Calculations with PBE in SIESTA are used to find the pressure at which the volume per atom of Cu6SeS5 (P3m1) comes to 17.745 Å³, within 0.050 Å³. Calculations can be carried out only at the following settings: 0, 1.5, 3 and 4.5 GPa.

A first run was made at 4.5 GPa, giving 17.088 Å³. Because pressure lowers the volume per atom, a value that is too low indicates on which side the next setting should lie. The run is therefore made with 3 GPa. It gives 17.386 Å³.

A linear estimate from the last two runs places the target near 1.2 GPa. The closest available setting is 1.5 GPa, where 17.724 Å³ was obtained. The tolerance is met, so the search is ended here.